Using UPET 0.3.1 and PET-OMat-S+D3(BJ), the formation energy of 12 crystals that contain sulfur is calculated candidate by candidate until one reaches −0.374 eV/atom within 0.020 eV/atom. We start from the mean atomic mass, which is known for all candidates:

| candidate | structure | mean atomic mass (u) |
|---|---|---|
| Bi2TeSeS | R3m | 131 |
| Zr2HfSeS5 | P3m1 | 67 |
| Hg6TeS5 | C2 | 124 |
| Bi4SeS3Cl4 | Pm | 96 |
| Mo2TeS3 | Cm | 69 |
| ZnCdSeS | I2_12_12_1 | 72 |
| Be3HgSeS3 | P3m1 | 50 |
| Sn3Se5S | R3 | 87 |
| Zn3CdTe2SeS | P3m1 | 84 |
| GaIn3S6 | P1 | 61 |
| Zn7Se3S4 | R3m | 59 |
| CdS | P3m1 | 72 |

For crystals that contain sulfur, a higher mean atomic mass mostly goes with a higher formation energy, as earlier results show. We use this to choose.

1. For CdS, the first candidate, the result is −0.684 eV/atom.
2. As the value falls short of the target, the next candidate should have a higher mean atomic mass. This is Bi4SeS3Cl4, at 96 u, which gives −0.839 eV/atom.
3. The value for Bi4SeS3Cl4 went the wrong way, which shows that mean atomic mass alone does not decide the outcome. We go on. To bring the value up, the next candidate has a higher mean atomic mass: Bi2TeSeS (131 u). It returns −0.382 eV/atom.

Since this crystal meets the target, the search is complete after three runs.